For MgZn4Se2S3 (R3m), the biaxial strain in the (0001) plane is to be found at which the mean nearest-neighbour distance equals 2.3837 Å within 0.0009 Å. Runs are made with vdW-DF-cx in SIESTA. The available settings are restricted to -2.4, -1.6, -0.8 and 0 %.

The search is begun at -2.4 %, where 2.3720 Å is found. Because stretching a crystal usually moves its atoms apart, a value that is too low indicates on which side the search should continue. Accordingly, -0.8 % is tried next, and 2.3841 Å is obtained. The target of 2.3837 Å is thus reached within the tolerance, and the search ends here.